The question is at which share of S replaced by Se the band gap of PtS (P4_2/m) reaches 1.52 eV, within 0.01 eV. We answer it with B3PW91 calculations in VASP. One thing to keep in mind: the structures were relaxed beforehand with a different method, HSE06. We can only run the calculation at a fixed set of settings, namely 0, 12.5, 50, 75 and 100 %.

Starting at 75 %, the result is 1.32 eV.

We're below the target, and from one run we can't see which way to go. The next run, at 50 %, gives 1.35 eV.

That step went the right way, but not far enough, so we go further, to 12.5 %. It gives 1.49 eV.

A straight line through the last two results hits the target at roughly 4 %. The nearest setting to that is 0 %, which gives 1.53 eV.

Since this is within the tolerance of the target value, there is no need for another run.